Finding the pressure that gives WSe2 (P6_3/mmc) a chosen shortest interatomic distance

The aim here is to find the pressure at which the shortest interatomic distance of WSe2 (P6_3/mmc) reaches 2.500 Å, to within 0.002 Å. This was done with calculations using PBEsol in the unnamed plane-wave code. For this part of the report, the only settings that could be modelled were -2, -1, 0, 0.3, 0.7, 1.5, 3, 5, 7.5 and 10 GPa.

I started at 0 GPa, which gives 2.511 Å.

It is known that pressure usually brings the atoms closer together. As the result up to this point was too high, this pointed towards 3 GPa, which gave 2.501 Å. This is within the tolerance, so the search ended here.